The task is to find the share of W replaced by Ta at which the lattice parameter a of W5Mo (Cmmm) reaches 3.1817 Å, within 0.0008 Å. We answer it with PET-OMat-S calculations in UPET 0.3.1. Calculations are available only at 0, 5, 10 and 20 %, so the answer has to be chosen from among these settings.

The first run, at 10 %, gives 3.1911 Å. That lies above the target. To learn which way to move, we add a run at 20 %, which gives 3.1985 Å. That step went the wrong way, so the next run is at 5 %, in the opposite direction, and gives 3.1865 Å. The last step went the right way but not far enough, so the next run is at 0 %, further on. It gives 3.1819 Å. With this result inside the tolerance, the search is finished.